# Identification of a crystal with a target electron affinity among films with (100) faces

The question to be answered is which of 8 films with (100) faces has an electron affinity of 2.623 eV, within 0.090 eV. The electron affinity is calculated for one candidate at a time with BLYP in SIESTA. Before the values were computed, the structures were relaxed with PBEsol.

The band gap of each candidate is known from earlier calculations and is listed in the table below.

| candidate | crystal structure | film | band gap (eV) |
|---|---|---|---|
| NbCoO4(100) | C2/m | 5.8 Å | 0.2 |
| BaCdPF(100) | P4/nmm | 6.4 Å | 0.9 |
| NbGaO4(100) | I-4m2 | 5.7 Å | 1.9 |
| Al3As2P(100) | I-4m2 | 7.9 Å | 1.4 |
| TiO2(100) | C2/m | 5.8 Å | 3.4 |
| Na5Br2Cl3(100) | C2/m | 13.6 Å | 4.7 |
| KCu3S2(100) | C2/m | 13.2 Å | 0.4 |
| GaCuO2(100) | Pna2_1 | 13.3 Å | 0.2 |

For films with (100) faces, earlier results indicate that the electron affinity is mostly smaller where the band gap is larger. This trend is used in choosing the next candidate.

BaCdPF(100) is calculated first. The result is 2.318 eV. This is too low, so a crystal with a smaller band gap is taken next: NbCoO4(100), whose band gap is 0.2 eV. It gives 6.480 eV. The linear estimate from the last two results is a band gap of about 0.8 eV. Since KCu3S2(100), at 0.4 eV, is the closest candidate remaining, it is calculated next, giving 2.573 eV. This result is within the tolerance of the target, so the search among the crystals is complete.